At which pressure does the mean nearest-neighbour distance of Mg2Si (antifluorite) reach 2.6942 Å, within 0.0030 Å? PBEsol calculations in GPAW answer this. No setting other than 0, 1.5, 3 and 4.5 GPa can be run.

We start at 0 GPa and obtain 2.7376 Å. So far the result is too high, and pressure usually brings the atoms closer together. The search therefore moves to 3 GPa and obtains 2.6941 Å. The result is close enough to 2.6942 Å, and the search ends here. For exactly 2.6942 Å, interpolation between the runs suggests about 2.99 GPa.